The exercise asked which of 15 crystals of four elements had a minimum direct gap of 4.6 eV, within 0.1 eV. The minimum direct gap was calculated with PBE+D3(BJ) in Quantum ESPRESSO, one candidate at a time. All crystal structures had been relaxed beforehand with PBEsol. The mean atomic mass of each candidate was already known and was listed in the table below.

\begin{tabular}{lrr}
\hline
candidate & structure & mean atomic mass (u) \\
\hline
Li6HS2I & C2 & 23.4 \\
Be3CdTe3Se & Pmm2 & 75.2 \\
RbNaLi2O2 & Pmn2\_1 & 25.7 \\
AlB5As2P4 & Cm & 29.6 \\
AlGa5As2P4 & Cm & 54.1 \\
AlInCdO4 & R3m & 45.5 \\
AlGaIn2Se6 & Cm & 80.0 \\
Li4MgGeO4 & C2/m & 18.9 \\
Ga2CuAgSe4 & I-4 & 78.3 \\
MgZn2CdS4 & Pm & 49.5 \\
NaTlH2O2 & Pm & 43.6 \\
Li4SiGeO6 & Cm & 18.7 \\
Cd2HgSeS2 & P3m1 & 94.8 \\
CsNaH2O2 & Pm & 31.7 \\
MgZn2CdTe4 & Pm & 97.2 \\
\hline
\end{tabular}

Earlier data on crystals of four elements showed a higher mean atomic mass mostly paired with a smaller minimum direct gap. The next candidate was chosen with this in mind.

1. For the first candidate, MgZn2CdS4, the calculation gave 2.1 eV.
2. The last value fell short of the target, so Li4SiGeO6, with its lower mean atomic mass of 18.7 u, was calculated next, giving 4.6 eV.

At 4.6 eV, the result for Li4SiGeO6 met the target, and two runs had been needed in all.